The task is to find, among 12 crystals that contain oxygen, a crystal with a shear modulus of 38.81 GPa, within 3.00 GPa. Candidates are calculated one after another with MACE-MPA-0 in MACE. Earlier calculations give the volume per atom for each candidate, as shown below.

```
candidate         structure  volume per atom (Å³)
TaCrS2O2               Cmmm                 15.43
HfNb3O8                Imm2                 12.43
MgBe3O4               I-42m                  8.19
CaZn2CdO4              P3m1                 14.94
Zn5CuO6                P31m                 12.36
Zr2HO3                Pn-3m                 11.04
Sr3SO2                P-3m1                 20.71
BaCaMg2O4            P4/mmm                 14.56
CaHfO3     cubic perovskite                 13.81
HfTi2TaO8                Pm                 11.65
La2AlGaO6            P4/mmm                 11.54
HfCd2SnO6              P4/m                 12.86
```

Since earlier results for crystals that contain oxygen show that a larger volume per atom mostly comes with a lower shear modulus, the candidates are chosen with this in mind. The calculation for CaHfO3, the first candidate, yields 87.83 GPa. This is too high, so a crystal with a larger volume per atom is chosen next: TaCrS2O2, with a volume per atom of 15.43 Å³. It gives 65.72 GPa. Too high. We move to a larger volume per atom and take Sr3SO2, whose volume per atom is 20.71 Å³. The result is 38.55 GPa. This agrees with the target of 38.81 GPa within the tolerance, which identifies the crystal sought after three runs.